Which of these 13 crystals that contain yttrium has a formation energy of −0.9872 eV/atom, within 0.1000 eV/atom? We find out by running r2SCAN in VASP on one candidate at a time.

Earlier calculations already give the mean nearest-neighbour distance of each candidate, so we list them here.

| candidate | structure | mean nearest-neighbour distance (Å) |
|---|---|---|
| YOF | R-3m | 2.314 |
| Ba2YNbO6 | Fm-3m | 2.219 |
| YNbMn2O6 | Cc | 1.990 |
| Y3Sc2BN6 | P3m1 | 2.266 |
| Y4P2Te3 | P-6m2 | 2.979 |
| YGa6 | Pm-3m | 2.561 |
| BaYFe2O5 | P4/mmm | 2.125 |
| Y4As2O3 | P-6m2 | 2.448 |
| LaY2AlO6 | R3 | 2.061 |
| La2LuY3O9 | P3m1 | 2.316 |
| YSb | CsCl type | 3.293 |
| YSc2Al2N5 | R3m | 2.188 |
| YInPt | P-62m | 2.875 |

We lean on a trend from earlier results. In crystals that contain yttrium, the ones with a larger mean nearest-neighbour distance mostly show a higher formation energy, and that tells us where to look.

We begin with YInPt and get −1.1428 eV/atom. That is too low, so we pick a crystal with a larger mean nearest-neighbour distance: Y4P2Te3, at 2.979 Å, which gives −1.0821 eV/atom. Here we find it: this is the crystal we are after.